Finding the pressure that gives ZrHfO4 (Pc) a chosen volume per atom

For ZrHfO4 (Pc), we search for the pressure that brings the volume per atom to 11.38 Å³, allowing a deviation of 0.04 Å³. All runs use PET-OMat-S in UPET 0.3.1. Only the following settings are available for runs: 0, 2.5, 5, 7.5 and 10 GPa.

At 0 GPa, the starting point, the result is 11.86 Å³.

Here pressure lowers the volume per atom. With the value so far too high, that places the next run at 5 GPa, and the result there is 11.49 Å³.

A straight line through the last two runs reaches the target at about 6.5 GPa. The nearest available setting is 7.5 GPa, which gives 11.31 Å³.

Between 5 GPa and 7.5 GPa, which are adjacent settings, the result crosses the target of 11.38 Å³. Neither of them is within the tolerance, however. Of the two, 7.5 GPa comes closest with 11.31 Å³. Drawing a straight line between the two results, we would expect the target at about 6.5 GPa.